Finding which of the 15 crystals that contain oxygen has an elastic constant C44 of 54.68 GPa, within 2.00 GPa, meant calculating the candidates one after the other, which I did with PBE+U in the unnamed code.

Earlier calculations give the mean nearest-neighbour distance for every candidate, and I have collected these in the following table.

| candidate | structure | mean nearest-neighbour distance (Å) |
|---|---|---|
| Sr2ZrNbO6 | P4/mmm | 2.2147 |
| La2SnPbO6 | R-3 | 2.2059 |
| PbTiO3 | cubic perovskite | 2.1514 |
| HfPbO3 | cubic perovskite | 2.2555 |
| SrCeO3 | P3m1 | 2.3077 |
| HfGeO4 | F-43m | 1.7840 |
| ScGaCu2O4 | P-3m1 | 1.9280 |
| La2ZrPbO6 | R-3 | 2.2154 |
| TiSiO4 | F-43m | 1.6619 |
| La2TiPbO6 | R-3 | 2.1284 |
| Li2ZrWO6 | P4/m | 2.0325 |
| AlGaCu2O4 | P-3m1 | 1.9233 |
| SiGeO4 | F-43m | 1.6354 |
| PbZrO3 | cubic perovskite | 2.2666 |
| SnPbO3 | cubic perovskite | 2.2324 |

The choice was guided by earlier results for crystals that contain oxygen, where those with a larger mean nearest-neighbour distance mostly also have a higher elastic constant C44.

1. My first choice was SnPbO3, and its elastic constant C44 turned out to be 76.53 GPa.
2. To bring the value down, the next candidate needed a smaller mean nearest-neighbour distance, so I took Li2ZrWO6 (2.0325 Å), which gave 54.08 GPa.

This time the result was 54.08 GPa for Li2ZrWO6, close enough to 54.68 GPa, and two runs had been enough.